Screening crystals that contain mercury for a target maximum zone-centre phonon frequency without LO shift

This search looked for a crystal among 13 crystals that contain mercury whose maximum zone-centre phonon frequency without LO shift was 803.14 cm⁻¹ to within 30.00 cm⁻¹. Each candidate was calculated separately with MACE-MPA-0 in MACE 0.3.16. For each candidate, bulk modulus was available from earlier calculations and is shown here.

| candidate | structure | bulk modulus (GPa) |
|---|---|---|
| Al5Hg | P2/m | 65 |
| AlGaHg2O4 | P-3m1 | 124 |
| Na2HgSiO4 | C222_1 | 63 |
| Ta2CuHgO6 | R32 | 135 |
| HgPt2Te3 | P-3m1 | 51 |
| Zn4HgS5 | I-4m2 | 66 |
| ZnHgPb6Se8 | P2/m | 25 |
| Zn2BeHg2O5 | C2/m | 65 |
| MgHgTeSe | P3m1 | 38 |
| Y4CdAgHg2 | R-3m | 61 |
| Zn3HgO4 | P3m1 | 108 |
| MgZn2HgS4 | P3m1 | 58 |
| Al4FeHgS8 | F-43m | 84 |

Among crystals that contain mercury, a higher bulk modulus had mostly gone with a higher maximum zone-centre phonon frequency without LO shift in earlier results, and the choice was guided by this.

For the first candidate, Zn4HgS5, the calculated maximum zone-centre phonon frequency without LO shift was 299.88 cm⁻¹. The result was below the target, so the next candidate had a higher bulk modulus. This was Ta2CuHgO6 (135 GPa), which gave 810.82 cm⁻¹. This crystal was within the tolerance of the target, and the search ended after two runs.